The question here is at which pressure the mean nearest-neighbour distance of Al3In3Sb4P2 (P3m1) reaches 2.548 Å, within 0.001 Å. We answer it with r2SCAN calculations in VASP. Keep in mind that calculations can be run only at 0, 0.5, 1 and 2 GPa, so the answer has to be one of these settings.

Our starting point is 0 GPa, which gives 2.574 Å. The result so far is too high, and pressure usually brings the atoms closer together. On that basis the search continues with 0.5 GPa, which returns 2.567 Å.

From the last two runs, a linear estimate gives about 1.86 GPa. At 2 GPa, the nearest available setting, the result is 2.548 Å. The result lies within the tolerance, which completes the search after three runs.